Among 13 films with (001) faces, we look for an ionisation energy of 5.5 eV within 0.1 eV. Candidates are run one after another with LDA in Quantum ESPRESSO 7.5. All crystal structures used here come from an earlier relaxation with PBEsol. The table below lists the band gap for each candidate, as known from earlier calculations.

<table>
<tr><th>candidate</th><th>crystal structure</th><th>film</th><th>band gap (eV)</th></tr>
<tr><td>AlGaSi2O7(001)</td><td>–</td><td>9 Å, Ga at the surface</td><td>3.989</td></tr>
<tr><td>Al2Si2O7(001)</td><td>–</td><td>9 Å, Al at the surface</td><td>4.730</td></tr>
<tr><td>Hf2Sn3O10(001)</td><td>–</td><td>8 Å, Hf at the surface</td><td>1.621</td></tr>
<tr><td>SnTe(001)</td><td>rock salt</td><td>9.4 Å</td><td>0.171</td></tr>
<tr><td>Ba2ICl3(001)</td><td>–</td><td>9 Å, I at the surface</td><td>4.126</td></tr>
<tr><td>PtI2(001)</td><td>P2_1/c</td><td>13.4 Å</td><td>0.585</td></tr>
<tr><td>Cu4Au2S3(001)</td><td>–</td><td>8 Å, Au at the surface</td><td>0.809</td></tr>
<tr><td>Ba2Cl3F(001)</td><td>–</td><td>9 Å, F at the surface</td><td>4.820</td></tr>
<tr><td>RuSe2(001)</td><td>Pa-3</td><td>11.9 Å</td><td>0.440</td></tr>
<tr><td>GaInO3(001)</td><td>C2/m</td><td>11.8 Å</td><td>0.561</td></tr>
<tr><td>Zr3Hf3S4O8(001)</td><td>–</td><td>8 Å, S at the surface</td><td>1.956</td></tr>
<tr><td>NaBr(001)</td><td>rock salt</td><td>11.9 Å</td><td>4.019</td></tr>
<tr><td>Te11Se(001)</td><td>C2</td><td>5.9 Å</td><td>0.420</td></tr>
</table>

Among films with (001) faces, a larger band gap has mostly gone with a higher ionisation energy in earlier results, and the search uses this as a guide.

1. We start with Ba2Cl3F(001), which gives 6.4 eV.
2. The value lies above the target. Next is AlGaSi2O7(001), whose band gap of 3.989 eV is smaller, and it gives 7.1 eV.
3. With AlGaSi2O7(001), the value moved away from the target despite the rule of thumb. Since band gap does not settle it alone, the search continues. With the result too high, we turn to Cu4Au2S3(001), which has a smaller band gap (0.809 eV). Result: 5.0 eV.
4. A straight line through the last two results puts the target at a band gap of about 1.566 eV. Of the candidates left, Hf2Sn3O10(001) comes nearest with 1.621 eV, and it gives 5.4 eV.

The search is therefore over: this crystal meets 5.5 eV.